The search covers 10 crystals that contain gold, with the aim of finding a formation energy of -0.238 eV/atom (tolerance 0.040 eV/atom). Candidates were calculated one after another with r2SCAN in VASP.

Known values of the mean atomic mass for the candidates are as follows.

| candidate | structure | mean atomic mass (u) |
|---|---|---|
| Ba2AuP | Heusler | 126 |
| InAu3Bi2 | I4/mmm | 187 |
| AuPt3 | Cu3Au type | 196 |
| AuPd3 | Cmmm | 129 |
| AlAu2BiO4 | P-3m1 | 87 |
| Au3Pd3Sn2 | R-3m | 143 |
| Al3Au5 | Cmmm | 133 |
| Ca2AuBi | Heusler | 122 |
| CsKNa2Au4 | Pmmm | 126 |
| InAuPd2 | P4_2/mmc | 131 |

Within crystals that contain gold, earlier results link a higher mean atomic mass to a higher formation energy in most cases. The candidates were chosen on this basis.

The search starts with AlAu2BiO4, which gives -1.202 eV/atom. The value lies below the target. Au3Pd3Sn2, whose mean atomic mass is higher at 143 u, was calculated next and gives -0.232 eV/atom. This crystal meets the criterion, and the search stops here.